The search for a given formation energy among crystals that contain silver

Among 10 crystals that contain silver, one with a formation energy of -1.614 eV/atom within 0.060 eV/atom is sought. Candidates are calculated one after the other with PBE+U using VASP.

The following table lists the known mean atomic mass of each candidate.

```
candidate	structure	mean atomic mass (u)
Fe2AgF7	C2/c	35
RbMnAgO3	Pna2_1	49
Eu2TaAg3N4	C2/c	86
BaGdAgTe3	Cmcm	131
EuAgSbS3	P2_1/c	80
V2Ni2AgO8	P2_1/c	35
CoAgF4	P2_13	40
VAgBiO4	P4_322	62
NaCrAgF6	P321	33
Sr4V2AgO9	Fmm2	44
```

In selecting candidates, use is made of the observation, based on earlier results for crystals that contain silver, that a higher mean atomic mass is mostly associated with a higher formation energy.

As the first candidate, Fe2AgF7 is calculated, yielding a formation energy of -2.386 eV/atom.

Since the result falls short of the target, the next candidate is chosen with a higher mean atomic mass. This is VAgBiO4, with a mean atomic mass of 62 u, and its calculation yields -1.601 eV/atom.

This crystal is therefore the one that was sought, and the search ends after two runs.